# Selecting one of the crystals of four elements by its formation energy

The search covers 12 crystals of four elements. The goal is a formation energy of -1.17 eV/atom, within 0.10 eV/atom. Each candidate is calculated in turn with SCAN+rVV10 in VASP 6.6.1.

The candidates and their volumes per atom from earlier calculations are listed in the table.

\begin{tabular}{lrr}
\hline
candidate & structure & volume per atom (Å³) \\
\hline
AlGaIn4As6 & P3m1 & 26.2 \\
Ca2MgPN & P4/mmm & 18.6 \\
TaSi3Ge3C & P3m1 & 18.4 \\
Mg2TiGeO6 & C2/m & 9.3 \\
ZrSi3Ge3C & P3m1 & 19.6 \\
In3AuSb2Te2 & P-4m2 & 33.2 \\
KIn3Sb2Te2 & P-4m2 & 38.9 \\
Ba2YSbO6 & Fm-3m & 14.8 \\
GaBiSeO6 & P312 & 12.0 \\
ScTaPb2O6 & Pmm2 & 13.6 \\
ZnCd2SeS2 & Imm2 & 24.0 \\
MgCd2SeS2 & Imm2 & 25.2 \\
\hline
\end{tabular}

Earlier results on crystals of four elements give a trend. Where the volume per atom is larger, the formation energy is mostly higher. The choice of candidate follows it.

1. First comes ZnCd2SeS2, with a formation energy of -0.79 eV/atom.
2. That is too high. The next candidate has a smaller volume per atom. It is ZrSi3Ge3C, at 19.6 Å³, and it gives -0.03 eV/atom.
3. Against the rule of thumb, ZrSi3Ge3C moved the result further from the target. The volume per atom alone does not settle it. The search continues. Since the value is too high, a candidate with a smaller volume per atom is chosen. GaBiSeO6 (12.0 Å³) gives -1.30 eV/atom.
4. The linear estimate from the last two results is a volume per atom of about 12.8 Å³. Among the remaining candidates, ScTaPb2O6 is nearest, with 13.6 Å³. The result is -2.61 eV/atom.
5. ScTaPb2O6 moved the result the wrong way despite its volume per atom. The volume per atom does not decide everything. The search continues. Since the result lies below the target, I pick Ca2MgPN, whose volume per atom is larger at 18.6 Å³. It gives -1.14 eV/atom.

This crystal is the one sought. No further candidates need checking.